For a set of 9 crystals of space group C2/m, a candidate with a bulk modulus of 174.7 GPa, within 2.0 GPa, was sought. The calculations were performed with SevenNet and SevenNet-0+D3(BJ), one candidate at a time.

Earlier calculations provide the formation energy for every candidate. These values are given below.

| candidate | formation energy (eV/atom) |
|---|---|
| HfNbO4 | -2.9442 |
| LuAl2GaO6 | -2.9303 |
| ScGaCu2O4 | -1.8772 |
| BaSi2O5 | -2.7863 |
| ScAlCu2O4 | -2.2357 |
| MgSiO3 | -2.8926 |
| ScInCu2O4 | -1.7863 |
| La2YCu3O6 | -2.3512 |
| Sn3Se2S4 | -0.4951 |

For crystals of space group C2/m, earlier results indicate that the bulk modulus is mostly lower when the formation energy is higher. This relation was applied in selecting the candidates.

1. The first candidate was MgSiO3, for which a bulk modulus of 117.9 GPa was obtained.
2. The value being below the target, the next candidate was HfNbO4, which has a lower formation energy (-2.9442 eV/atom). It gave 174.7 GPa.

Agreement within the tolerance was thereby obtained, and the search among the crystals was ended after two runs.